## Value of the biaxial strain in the (0001) plane for a chosen band gap in InSe (R3m)

The task is to find the biaxial strain in the (0001) plane at which InSe (R3m) has a band gap of 0.64 eV, within 0.04 eV, using LDA in GPAW. The crystal structures were relaxed with r2SCAN+D3(BJ) beforehand. Calculations are available only at the following settings: -3, -2, -1 and 0 %.

The first run, at −2 %, gives 0.55 eV. The value is too low. With only one run the direction is unknown, so a second run follows at 0 %, giving 0.17 eV. The change moved away from the target. A run on the other side, at −3 %, gives 0.74 eV. The target of 0.64 eV falls between the results for −3 % and −2 %, which are neighbours among the available settings. Neither result is within the tolerance, so the search ends without a match. The nearest value, 0.55 eV, comes from −2 %, and linear interpolation places the target at about −2.5 %.